## Searching crystals that contain silicon for a crystal with a chosen band gap

The task is to pick out, among 8 crystals that contain silicon, one with a band gap of 2.525 eV, within 0.040 eV. Each candidate is calculated in turn with SCAN in VASP. The geometry of each crystal came from an earlier relaxation with PBE+D3(BJ), a method other than the one used for the values here. Each candidate comes with a known mean atomic mass, collected in the table below.

| candidate | structure | mean atomic mass (u) |
|---|---|---|
| SiPbN2 | P3m1 | 65.82 |
| Si4GeC7 | P-6 | 22.42 |
| MgSiSb2 | R3m | 73.98 |
| SiPbSb2 | R3m | 119.70 |
| SiGeSb2 | R3m | 86.06 |
| SiCO4 | Cmmm | 17.35 |
| Si4PbC7 | P-6 | 33.63 |
| HgSiSb2 | R3m | 118.05 |

In earlier calculations on crystals that contain silicon, a higher mean atomic mass has mostly been accompanied by a smaller band gap, which gives the search a sensible direction.

For SiGeSb2, the first crystal tried, the result is 0.000 eV.

Since the value is below the target, the search moves to a crystal with a lower mean atomic mass, namely SiCO4 (17.35 u), which gives 2.520 eV.

That falls inside the tolerance, so this is the crystal the search set out to find.